For AlInAs2 (P-4m2), the task is to find the pressure at which the band gap equals 1.168 eV to within 0.009 eV. The runs below are SCAN calculations done in VASP 6.6.1. Calculations are available at 0, 0.5, 1 and 2 GPa and at no other settings.

At 0 GPa, the first run gives a value of 1.071 eV. The first run was made at an extreme setting, and the result was below the target. This leaves settings on one side only. We therefore try 0.5 GPa next and obtain 1.118 eV. From the last two runs, a linear estimate gives about 1.03 GPa. The run at 1 GPa, the nearest setting available, yields 1.164 eV. That is close enough to 1.168 eV, and no further runs are needed.